Ti2N (rutile): distance to the site's neighbours as a function of share of Ti replaced by Hf

Which share of Ti replaced by Hf gives Ti2N (rutile) a distance to the site's neighbours of 2.1705 Å? The tolerance is 0.0070 Å. Runs with HSE06 in the unnamed code settle this. Runs are available only at the following settings: 0, 6.25, 12.5 and 25 %.

At 25 % the result is 2.2062 Å. The first setting tried was the outermost one available. The value it produced was too high. Only one direction is left open. The next run uses 12.5 % and returns 2.1734 Å. This is close enough to the target. No further runs are needed.